# The band gap of crystals of space group P3m1 that contain phosphorus and the choice of a suitable crystal

Using LDA in GPAW 26.7.0, the band gap is calculated for one candidate after another, in order to find which of 12 crystals of space group P3m1 that contain phosphorus reaches 1.235 eV within 0.040 eV. Prior to the calculations, each crystal structure had been relaxed with r2SCAN.

For each candidate, the already known mean atomic mass is listed below.

```
candidate  mean atomic mass (u)
GaIn2P3                    65.4
GaInSbP3                   66.5
In6As3P2N                  82.5
Al3In3PN5                  43.9
AlGaAsP                    50.7
InBP2                      46.9
Ga3InP4                    56.0
AlGaBiP                    84.2
AlGaSbP                    62.4
AlGaInP3                   50.7
AlB3P2N2                   18.7
Al5InP6                    36.3
```

The choice is guided by earlier results for crystals of space group P3m1 that contain phosphorus: where the mean atomic mass is higher, the band gap mostly takes a smaller value. For AlGaInP3, the first candidate, the calculation gives 0.981 eV. The value is too low. Taking Al5InP6 next, whose mean atomic mass is 36.3 u and thus lower, gives 1.250 eV. This crystal therefore satisfies the condition, and the search ends after two runs.